# Solution: choosing one of the crystals that contain aluminium by its effective hole mass

The task is to pick from 11 crystals that contain aluminium one whose effective hole mass is 0.658 mₑ, to within 0.060 mₑ. I run PBEsol calculations in SIESTA for one candidate after another. The structures used here had already been relaxed with PBE.

The table below shows the minimum direct gap for every candidate, taken from earlier calculations.

| candidate | minimum direct gap (eV) |
|---|---|
| YAlO3 (R-3c) | 5.025 |
| AlGa5As3P3 (Pm) | 1.033 |
| Al3Ga4InN8 (Cm) | 1.774 |
| Al3GaO6 (R3) | 4.499 |
| CaAl2S4 (spinel) | 2.559 |
| ScAl2BiO6 (R3) | 2.809 |
| Al5As4P (I-4m2) | 1.528 |
| Al5BN6 (R3) | 4.349 |
| Al3BAs4 (Cm) | 0.378 |
| ScAlO3 (R3c) | 4.727 |
| Y3Al3In2N8 (Pm) | 1.351 |

I choose using a trend from earlier results for crystals that contain aluminium: where the minimum direct gap is larger, the effective hole mass is mostly larger as well.

I start with CaAl2S4, whose effective hole mass comes out as 1.832 mₑ. To bring the value down I need a smaller minimum direct gap, so I calculate Al3BAs4 (0.378 eV) and find 0.211 mₑ. A straight line through the last two results puts the target at a minimum direct gap of about 0.979 eV. Of the crystals left, AlGa5As3P3 comes nearest (1.033 eV), and it gives 0.159 mₑ. The value for AlGa5As3P3 moved the wrong way. The minimum direct gap is clearly not the only thing that counts, and I continue. To bring the value up I need a larger minimum direct gap, so I calculate Al5As4P (1.528 eV) and find 0.246 mₑ. The value is too low, so the next candidate is Al3Ga4InN8, with a larger minimum direct gap of 1.774 eV. It yields 0.633 mₑ. That matches the target of 0.658 mₑ within the tolerance, so I stop here.